Screening of films with (010) faces for a target ionisation energy

The task is to find, among 12 films with (010) faces, one with an ionisation energy of 5.01 eV within 0.10 eV. Candidates are calculated one by one with PBE+D3(BJ) in VASP 6.6.1. Structural relaxation preceded these calculations and used PBE.

From earlier calculations, the candidates have the following values of band gap:

\begin{tabular}{lrrr}
\hline
candidate & crystal structure & film & band gap (eV) \\
\hline
CaF2(010) & Pnma & 3.6 Å & 7.41 \\
Al4InAs2P3(010) & Cm & 4.0 Å & 2.03 \\
Ga3Sb2As(010) & Imm2 & 12.9 Å & 0.32 \\
In3AsP2(010) & Imm2 & 19.2 Å & 0.57 \\
Al2InP2N(010) & – & 12 Å, N at the surface & 0.54 \\
Sn3PbO8(010) & Cmmm & 10.4 Å & 0.24 \\
SiO2(010) & Cc & 13.2 Å & 1.59 \\
Si2Ge2SnC(010) & Cm & 7.4 Å & 0.30 \\
BiSeI(010) & Pnma & 6.3 Å & 1.45 \\
Si2GeSn3(010) & Imm2 & 8.6 Å, H-capped & 0.18 \\
AlAgSeS(010) & Cc & 4.2 Å & 2.72 \\
GaAlN2(010) & Cm & 7.9 Å & 2.07 \\
\hline
\end{tabular}

For films with (010) faces, earlier results link a larger band gap to a higher ionisation energy in most cases. The choice of the next candidate follows this trend.

The search starts with CaF2(010), which gives 9.14 eV.

The result is too high. A crystal with a smaller band gap follows, BiSeI(010) at 1.45 eV, and gives 5.51 eV.

The last two results, joined by a straight line, call for a band gap near 0.63 eV. Among those left, In3AsP2(010) (0.57 eV) is closest. It gives 5.01 eV.

Its result meets the target of 5.01 eV within the tolerance, and the search among the crystals ends.